Here we look for a crystal among 10 films that contain magnesium with an electron affinity of 1.27 eV, within 0.07 eV, calculating the electron affinity with LDA in SIESTA candidate by candidate.

The band gap of each candidate comes from earlier calculations and is collected in the following table.

| candidate | crystal structure | film | band gap (eV) |
|---|---|---|---|
| MgZnSeS(11-20) | P3m1 | 16.1 Å | 2.363 |
| MgO(001) | rock salt | 12.6 Å | 4.100 |
| CaMgS2(10-10) | R-3m | 4.5 Å | 2.330 |
| MgCdTe2(11-20) | P3m1 | 11.4 Å | 2.032 |
| Mg2Zn3F10(001) | – | 8 Å, Mg at the surface | 4.444 |
| MgZnO2(010) | Cm | 4.9 Å | 2.281 |
| Mg3Zn2O5(110) | – | 7 Å, Zn at the surface | 1.030 |
| MgZnSe2(10-10) | P6_3mc | 10.8 Å | 1.794 |
| MgGeAs2(110) | I-42d | 4.2 Å | 1.069 |
| MgCdS2(11-20) | P3m1 | 8.1 Å | 2.655 |

The choice here is guided by earlier results for films that contain magnesium, where a larger band gap has mostly come with a smaller electron affinity.

First up is CaMgS2(10-10), with a result of 2.73 eV. To bring the value down, a crystal with a larger band gap is needed. MgO(001), with a band gap of 4.100 eV, gives 1.26 eV. That is close enough to 1.27 eV, which makes this the crystal the search was after.